## The pressure at which InN (wurtzite) reaches a target lattice parameter c

For InN (wurtzite), we search for the pressure that gives a lattice parameter c of 5.647 Å within 0.004 Å. The calculations use r2SCAN in VASP 6.6.1. Only the settings 0, 1.5, 3 and 6 GPa are open to calculation.

The search begins at 0 GPa, where the result is 5.728 Å. So far the result is too high, and pressure usually shortens the lattice parameters. The search therefore continues with 3 GPa and obtains 5.686 Å.

Drawing a straight line through the last two results, we expect the target at about 5.8 GPa. The nearest setting, 6 GPa, yields 5.648 Å. This lies within the tolerance of the target, so the search ends.